## Finding the biaxial strain in the (0001) plane that gives MgZnO2 (R-3m) a chosen static permittivity

The biaxial strain in the (0001) plane is varied until the static permittivity of MgZnO2 (R-3m), calculated with PBE in VASP 6.6.1, lies within 0.30 of 19.83. The choice is limited to -2, -1, 0, +1 and +2 %, since runs are possible only there.

The first run, at 0 %, gives 18.20. This is too low, and one run does not show which way to go, so a second run follows at -2 %. It gives 16.04. Since the last step went the wrong way, +1 %, on the other side, comes next and gives 19.64. That lies close enough to the target of 19.83, and the search stops here.

Below, each run appears in the order in which it was made.

| strain (%) | static relative permittivity |
|---|---|
| 0 | 18.20 |
| -2 | 16.04 |
| 1 | 19.64 |